I want the pressure that brings the lattice parameter c of Si2SnC (Pmm2) to 5.40 Å, within 0.01 Å, and I find it through PBE calculations in the unnamed code. The available settings are 0, 3, 6, 9 and 12 GPa. I cannot run the calculation at any other value.

The first run, at 0 GPa, gives 5.52 Å. So far the result has been too high. Pressure usually shortens the lattice parameters, which is why I chose 3 GPa for the next run. The result was 5.46 Å. A linear estimate from the last two runs puts the target near 6.0 GPa, so I run at 6 GPa, the closest setting available. It gives 5.40 Å. At 6 GPa, the result is 5.40 Å, which meets the target. The search took three runs.